### Target longitudinal speed of sound among crystals of three elements

We want to find, among 12 crystals of three elements, one with a longitudinal speed of sound of 7.949 km/s, give or take 0.100 km/s. Candidates are calculated one after another with MACE-MPA-0 in MACE 0.3.16.

For every candidate, the mean atomic mass is known in advance and is listed below.

\begin{tabular}{lrr}
\hline
candidate & structure & mean atomic mass (u) \\
\hline
Co3NiSi2 & Pm & 48.6 \\
TiVC2 & P4/mmm & 30.7 \\
Zr3HfO8 & R-3m & 48.3 \\
ZrSiO4 & I-4m2 & 30.6 \\
V2MnSi & Heusler & 46.2 \\
Ta2NbC3 & Cmcm & 81.8 \\
VWN2 & Imm2 & 65.7 \\
CoNi5Pt2 & Immm & 92.8 \\
Mg3Hg2Se5 & I-4m2 & 86.9 \\
Ti2SiGe & Pmc2\_1 & 49.1 \\
ReW6Mo & P-4m2 & 173.2 \\
TaVCo6 & Cmmm & 73.2 \\
\hline
\end{tabular}

For crystals of three elements, previous results suggest that the longitudinal speed of sound is usually lower when the mean atomic mass is higher. This steers the search. The search begins with Co3NiSi2, giving 6.846 km/s. The result is too low. Choosing a lower mean atomic mass, we take ZrSiO4, whose mean atomic mass is 30.6 u, and get 7.937 km/s. That matches the target of 7.949 km/s, and the search stops after two runs.